At what biaxial strain in the (0001) plane does the density of ZnO (wurtzite) come to 5.678 g/cm³, within 0.008 g/cm³? To find out, we ran PBEsol calculations in Quantum ESPRESSO at several settings. The calculations can only be carried out at -1, 0, +1 and +2 %, so the answer has to come from among these settings.

At +2 %, the first calculation yields 5.628 g/cm³.

Our current value is too low. Physics points the way here: stretching a crystal usually lowers its density. Following that, we moved to +1 % and obtained 5.677 g/cm³. With that, the result sits within the tolerance of the target, and the search closes after two runs.